The task is to find the biaxial strain in the (001) plane at which HfTiV2O8 (Imm2) has a mean nearest-neighbour distance of 1.8815 Å, to within 0.0004 Å. Each run uses LDA in the unnamed plane-wave code. Runs can only be done at -0.8, 0, +0.8 and +1.6 %. Nothing in between is available.

The search begins at -0.8 %, with a result of 1.8750 Å. We know that stretching a crystal usually moves its atoms apart. With the value so far too low, the next setting to try is +0.8 %. It gives 1.8816 Å. This meets the tolerance, which ends the search after two runs. Linear interpolation between the runs places an exact 1.8815 Å near +0.776 %.